# LiV4BiO12 (P-1): finding the pressure that gives the wanted volume per atom

The task is to find the pressure that brings the volume per atom of LiV4BiO12 (P-1) to 10.67 Å³, within 0.05 Å³. Calculations with PBEsol in VASP answer it. At present the workflow accepts just the settings 0, 2.5, 5, 7.5 and 10 GPa.

The first run, at 0 GPa, gives 11.78 Å³. The result so far is too high. Since pressure lowers the volume per atom, the search moves to 2.5 GPa, which gives 11.45 Å³.

The last two runs define a straight line that meets the target at roughly 8.4 GPa. We take 7.5 GPa, the nearest available setting, and obtain 10.91 Å³. A linear estimate from the last two runs puts the target near 9.7 GPa. We run the nearest available setting, 10 GPa, and get 10.68 Å³. This is within the tolerance, so the search ends.